We look for the biaxial strain in the (100) plane that brings the onset of strong absorption of Cu2SiSe3 (Cc) to 1.73 eV, to within 0.02 eV, with r2SCAN (shifted to the HSE06 gap) calculations run in VASP. No setting other than 0, +1.5, +3 and +4.5 % can be run.

We start at +4.5 % and obtain 1.57 eV. With the starting setting at one end of the range giving too low a value, all remaining candidates lie on one side. Running +1.5 % gives 1.89 eV. The linear estimate from the last two runs is about +3.0 %, so the next run is at +3 %, the closest available setting: 1.74 eV. That meets the target 1.73 eV within the tolerance. Search complete after three runs.